We set out to find which biaxial strain in the (0001) plane gives Zn4CdSeS4 (R3m) a mean nearest-neighbour distance of 2.373 Å, within 0.001 Å, by calculating with Stillinger-Weber in LAMMPS 22 Jul 2025. Only certain settings are open to the calculations here, namely -0.75, 0, +0.75 and +1.5 %.

At +1.5 %, the starting point, the result is 2.382 Å. Because stretching a crystal usually moves its atoms apart, a value that is too high points towards 0 %. Running that setting yields 2.373 Å. That lies within the tolerance, and no further runs are needed.